# Screening crystals with the half-Heusler structure by maximum zone-centre phonon frequency without LO shift

The target is a maximum zone-centre phonon frequency without LO shift of 238.48 cm⁻¹, with a tolerance of 5.00 cm⁻¹. There are 14 crystals with the half-Heusler structure to choose from. Each maximum zone-centre phonon frequency without LO shift comes from a PBEsol calculation in Quantum ESPRESSO 7.5.

The mean atomic masses of all candidates are known in advance. They are shown below.

<table>
<tr><th>candidate</th><th>mean atomic mass (u)</th></tr>
<tr><td>ScRhSe</td><td>75.61</td></tr>
<tr><td>MnCoTe</td><td>80.49</td></tr>
<tr><td>LiCdN</td><td>44.45</td></tr>
<tr><td>ZnCuN</td><td>47.64</td></tr>
<tr><td>ScNiSb</td><td>75.14</td></tr>
<tr><td>HfPdSi</td><td>104.33</td></tr>
<tr><td>BaHF</td><td>52.45</td></tr>
<tr><td>ZnAlAu</td><td>96.44</td></tr>
<tr><td>TaRuBi</td><td>163.67</td></tr>
<tr><td>CoSiGe</td><td>53.22</td></tr>
<tr><td>AlCuGe</td><td>54.39</td></tr>
<tr><td>IrMoSi</td><td>105.42</td></tr>
<tr><td>LiMgP</td><td>20.74</td></tr>
<tr><td>NiMoSi</td><td>60.91</td></tr>
</table>

Among crystals with the half-Heusler structure, a higher mean atomic mass usually goes with a lower maximum zone-centre phonon frequency without LO shift. The search uses this to pick the next candidate.

The search starts with AlCuGe. The result is 277.27 cm⁻¹. This lies above the target. Next is NiMoSi, whose mean atomic mass is higher, at 60.91 u. Its result is 299.10 cm⁻¹. The result for NiMoSi moved away from the target, against the rule of thumb. So the mean atomic mass is not all that counts. The search goes on. To bring the value down toward the target, we try ScRhSe, with a higher mean atomic mass of 75.61 u. The result is 235.55 cm⁻¹. This crystal reaches 238.48 cm⁻¹ within the tolerance. The search stops here.